## In search of the right strain along [001] under uniaxial stress: the uniaxial stress of GeSn2N4 (P2_1/m)

Using AM05 in SIESTA, I looked for the strain along [001] under uniaxial stress at which the uniaxial stress of GeSn2N4 (P2_1/m) equals −0.82 GPa to within 0.20 GPa. Only the following settings could be computed: -2, -1, +1 and +2 %.

My first run, at +2 %, gives 2.05 GPa. So far the value was too high. It is well established that more stretching needs more tensile stress, so the next setting to try was −1 %, and it gave −0.94 GPa. That result lies within the tolerance, so two runs were all it took. By interpolation between the runs, −0.82 GPa itself lies at about −0.88 %.